## Finding the share of Y replaced by Sc at which Cs2YAsSe (P-6m2) reaches a wanted volume per atom

Using VASP with PBEsol, we search for the share of Y replaced by Sc at which the volume per atom of Cs2YAsSe (P-6m2) equals 39.589 Å³, allowing 0.200 Å³. Runs can be performed at 0, 33.3, 66.7 and 100 %, but not at any intermediate setting.

At 100 %, the first result is 38.906 Å³.

The first run used an end setting of the range and gave a value that is too low, so only settings on one side remain. We therefore continue with 66.7 %, which gives 40.046 Å³. No available setting meets the tolerance. The neighbours 66.7 % and 100 % bracket the target of 39.589 Å³, and 66.7 % comes closest at 40.046 Å³. Linear interpolation puts the target near 80 %.